Among 8 films with (010) faces that contain oxygen, we searched for one with an ionisation energy of 6.387 eV, within 0.100 eV, calculating one candidate at a time with VASP at the PBE level.

Table entries below give the mean nearest-neighbour distance of each candidate as known from earlier calculations.

```
candidate     crystal structure    film  mean nearest-neighbour distance (Å)
MgZnO2(010)                  Cm   5.0 Å                                 1.92
Ge2N2O(010)              Cmc2_1   5.8 Å                                 1.77
NbBiO4(010)                P2/c   5.7 Å                                 1.96
Li2CuO2(010)               Immm   3.7 Å                                 1.88
GeO2(010)                  Pbcn  10.8 Å                                 1.86
HfO2(010)                P2_1/c   7.8 Å                                 2.01
Al2O3(010)                 Pnnm  14.6 Å                                 1.72
Li2ZrO3(010)               C2/c   4.5 Å                                 2.04
```

The choice among the candidates is guided by earlier results for films with (010) faces that contain oxygen, in which a larger mean nearest-neighbour distance mostly came with a lower ionisation energy.

We began with Li2CuO2(010), whose ionisation energy comes out as 3.205 eV. As the result is too low, Al2O3(010) was taken next because of its smaller mean nearest-neighbour distance, 1.72 Å, and it gives 7.415 eV. On a linear estimate from the two most recent results, the target corresponds to a mean nearest-neighbour distance near 1.76 Å. The closest remaining candidate is Ge2N2O(010), at 1.77 Å. Its result is 6.404 eV. As this value agrees with 6.387 eV within the tolerance, this is the crystal sought, and the search ends here.